## Searching crystals of space group C2/m for a given effective electron mass

The task is to find, among 14 crystals of space group C2/m, one whose effective electron mass is 0.34 mₑ to within 0.04 mₑ. Each candidate is calculated separately with PBEsol in VASP.

For each candidate the minimum direct gap is already known from earlier calculations:

| candidate | minimum direct gap (eV) |
|---|---|
| LuYSi2O7 | 4.7 |
| K2MgHfO4 | 3.8 |
| Sr3PbF8 | 5.3 |
| Zr2Al2O7 | 3.5 |
| In4GeO8 | 1.3 |
| SrYbMg4Bi4 | 0.4 |
| Na5Br2Cl3 | 4.5 |
| YAlIn2N4 | 1.4 |
| LaScAu2O4 | 2.3 |
| ZrO2 | 4.6 |
| In2O3 | 0.9 |
| Zn4SiSnO8 | 1.4 |
| ZrPt2SnS8 | 0.8 |
| La3Se4Br | 0.7 |

Earlier results for crystals of space group C2/m show that those with a larger minimum direct gap mostly have a larger effective electron mass. This guides the choice.

The search starts with LuYSi2O7, which gives 0.48 mₑ. The value exceeds the target, which points to a crystal with a smaller minimum direct gap. Na5Br2Cl3 has 4.5 eV, and its calculation gives 0.35 mₑ. The search is therefore complete after two runs, and this crystal is the answer.